The question here is what biaxial strain in the (001) plane brings the volume per atom of Ba2ZrSnO6 (P4/mmm) to 14.64 Å³, within 0.02 Å³. Runs with PBEsol in VASP are used to find it. The settings covered by the runs are -0.5, 0, +0.5 and +1 %. No other settings can be checked with this data.

The first run, at 0 %, gives 14.43 Å³. The current value is too low, and stretching a crystal usually gives it more volume. The search therefore moves to +0.5 %, which gives 14.53 Å³.

Following a straight line through the two most recent runs, the target would be met at roughly +1.05 %. At +1 %, the nearest setting, the result is 14.64 Å³. The result is within the tolerance, so the search stops here.